This part looks for the biaxial strain in the (0001) plane that gives ScAl2Ga3N6 (P31m) a band gap of 2.90 eV, within 0.02 eV. All runs use PBE in VASP 6.6.1. We took structures that had already been relaxed with PBEsol. The workflow supports runs at -0.5, 0, +0.5 and +1 % and at no other settings.

We start at 0 %, which gives 2.79 eV. The value is too low. With a single run we cannot yet tell the direction, so the next run is at +1 %, which gives 2.57 eV. The linear estimate from the last two runs is about -0.50 %. The nearest setting we can use is -0.5 %, and it gives 2.89 eV. This is close enough to the target of 2.90 eV, and the search ends after three runs.